We want a volume per atom of 20.58 Å³ for SiGe (Pmma), within 0.04 Å³. The setting to change is the biaxial strain in the (100) plane. All runs are PBEsol calculations in GPAW. The available settings are -3, -2, -1 and 0 %. Runs at any other setting are not possible.

We start at 0 %. The result is 21.44 Å³.
From physics we know that stretching a crystal usually gives it more volume. The current value is too high, so we move to -1 %. The result is 21.13 Å³.
A linear estimate puts the target at about -2.8 %. We choose the nearest setting, -3 %. The run gives 20.57 Å³.
That is within the tolerance, so the search stops here.